Here we look for a crystal among 11 crystals of space group Cm with a minimum direct gap of 2.209 eV, within 0.200 eV, calculating the minimum direct gap with PBE in CP2K candidate by candidate. The structures used here come from an earlier relaxation with r2SCAN. For every candidate, the mean atomic mass is known in advance. Here it is:

| candidate | mean atomic mass (u) |
|---|---|
| Y2HfGeO7 | 49.18 |
| Zn4Cd2Te3S3 | 80.44 |
| Y2ZrSiO7 | 37.19 |
| Y2TiSiO7 | 33.25 |
| Al4GaAs5 | 55.23 |
| Y2HfSiO7 | 45.13 |
| Y2SiSnO7 | 39.69 |
| Sc2HfGeO7 | 41.18 |
| YGaIn2N4 | 55.54 |
| Y2SiGeO7 | 35.50 |
| Si5SnC6 | 27.60 |

As a guide, earlier results show that crystals of space group Cm with a higher mean atomic mass mostly have a smaller minimum direct gap.

First up is Y2TiSiO7, with a result of 4.412 eV. Since the result is above the target, a crystal with a higher mean atomic mass comes next. Al4GaAs5, at 55.23 u, gives 1.685 eV. A straight line through the last two results puts the target at a mean atomic mass of about 51.01 u. Of the candidates left, Y2HfGeO7 comes nearest, at 49.18 u, and gives 2.264 eV. This is the crystal that was being looked for, so the search ends here.